This section identifies a crystal among 13 crystals that contain boron whose effective electron mass equals 0.434 mₑ within 0.008 mₑ. Each candidate is calculated in turn with TASK in GPAW. All calculations use structures that we first relax with r2SCAN.

The table below gives the minimum direct gap of every candidate from earlier calculations.

| candidate | structure | minimum direct gap (eV) |
|---|---|---|
| AgBSe2 | I-42d | 2.771 |
| Al2BN3 | P6_3mc | 5.818 |
| BAs | zinc blende | 3.487 |
| BSb | zinc blende | 3.109 |
| BN | zinc blende | 10.367 |
| B3Sb2As | P3m1 | 1.288 |
| GaBN2 | P-4m2 | 4.640 |
| In2BN3 | P6_3mc | 1.067 |
| GaBAs2 | P-4m2 | 1.325 |
| B3AsP2 | P3m1 | 3.119 |
| BP | wurtzite | 2.812 |
| BP | zinc blende | 3.564 |
| InCu2BS4 | I-4 | 2.085 |

Among crystals that contain boron, earlier results indicate that the minimum direct gap and the effective electron mass mostly rise together, with a larger minimum direct gap pointing to a larger effective electron mass. This guides the search.

We start with BP (wurtzite) and obtain an effective electron mass of 0.324 mₑ. To bring the value up, we move to Al2BN3, which has a larger minimum direct gap (5.818 eV). Its result is 0.457 mₑ. A linear estimate from the last two results places the target near a minimum direct gap of 5.298 eV. The nearest remaining candidate, GaBN2 with 4.640 eV, yields 0.435 mₑ. This makes it the crystal sought, and the search stops here.